Which of these 11 crystals that contain oxygen has a band gap of 2.80 eV, within 0.20 eV? I calculate the band gap one candidate at a time, with evGW0@PBEsol in VASP 6.6.1. All structures had been relaxed with HSE06 first.

The mean atomic mass of each candidate is already known:

```
candidate            mean atomic mass (u)
LaAlAu2O4 (C2/m)                     78.0
WO3 (P6/mmm)                         58.0
Ba2ZrTiO6 (P4mm)                     51.0
Na2InH4O4F (P4/nmm)                  20.7
In2CdSiO6 (R-3)                      46.6
ScAgO2 (P6_3/mmc)                    46.2
Li8SiSnO8 (Amm2)                     18.4
La2MgGeO6 (R-3)                      47.1
HfGeN2O (Cc)                         59.0
NaLiCO3 (P6_3/mmc)                   15.0
Li8ZrSnO8 (Amm2)                     21.9
```

I rely on a trend seen in earlier results for crystals that contain oxygen: a higher mean atomic mass usually means a smaller band gap.

1. The first calculation, for Li8SiSnO8, gives 6.46 eV.
2. Too high. Moving to a higher mean atomic mass, the next choice is HfGeN2O (59.0 u), which yields 5.03 eV.
3. That is above the target. Next is LaAlAu2O4, with a higher mean atomic mass of 78.0 u. Result: 2.28 eV.

I made three runs in total and found nothing. Judging by those results and the search rule, the wanted mean atomic mass lies between 59.0 u and 78.0 u. I have no untried candidate there. The closest I got was 2.28 eV, for LaAlAu2O4.